In this example we had 9 crystals that contain oxygen and wanted to find one with a density of 6.2 g/cm³, within 0.2 g/cm³. We calculated the density with PET-OMat-S+D3(BJ) in UPET, one candidate at a time.

Before starting, we collected the known mean atomic mass of each candidate in a table.

| candidate | mean atomic mass (u) |
|---|---|
| MgZnSiGeO6 (R3) | 28.6 |
| ScH3O3 (P2_1/c) | 13.7 |
| La2TaNbO8 (C2) | 56.6 |
| Na5H7Se4O18 (P-1) | 21.3 |
| Hf3SiO8 (Immm) | 57.6 |
| LiTa2AgO6 (Cmmm) | 57.3 |
| TiVO3 (R3c) | 29.4 |
| TiGeO4 (Cmmm) | 30.7 |
| AlHO2 (Pmn2_1) | 15.0 |

We used a trend seen in earlier results for crystals that contain oxygen: those with a higher mean atomic mass mostly had a higher density. This guided which candidate we picked.

The first candidate was AlHO2, and its density came out as 3.5 g/cm³.

We were below the target. Following the rule of thumb, we tried TiGeO4, whose mean atomic mass of 30.7 u is higher. The result was 5.1 g/cm³.

This was too low, so next we chose a crystal with a higher mean atomic mass: La2TaNbO8, whose mean atomic mass is 56.6 u. It gave 6.8 g/cm³.

The results and the rule behind the search told us that the wanted crystal should have a mean atomic mass between 30.7 u and 56.6 u. Since no candidate we had not yet tried lay in that range, we stopped there. Of the crystals we computed, La2TaNbO8 came closest, with a value of 6.8 g/cm³.